Among 9 crystals of space group Cm that contain phosphorus, one with a band gap of 1.143 eV to within 0.030 eV was sought. Candidates were calculated one at a time with r2SCAN+D3(BJ)-ATM in the unnamed plane-wave code. Each candidate's volume per atom has been obtained in earlier calculations. The values are summarised in the following table.

```
candidate	volume per atom (Å³)
Ga5InP6	20.919
Al7AsP6	20.660
AlIn5As2P4	25.351
Ga7AsP6	20.369
AlGa3As2P2	21.293
In6Sb2As3P	24.792
B6PN5	6.781
AlGaIn2AsP3	23.240
In7AsP6	25.845
```

The choice of candidates was guided by earlier results for crystals of space group Cm that contain phosphorus, in which those with a larger volume per atom mostly show a smaller band gap.

For Al7AsP6, the first candidate, the result is 1.812 eV.

As the value is above the target, AlIn5As2P4 is chosen next for its larger volume per atom of 25.351 Å³, and it gives 1.153 eV.

This crystal is therefore the one sought, and the search ends here.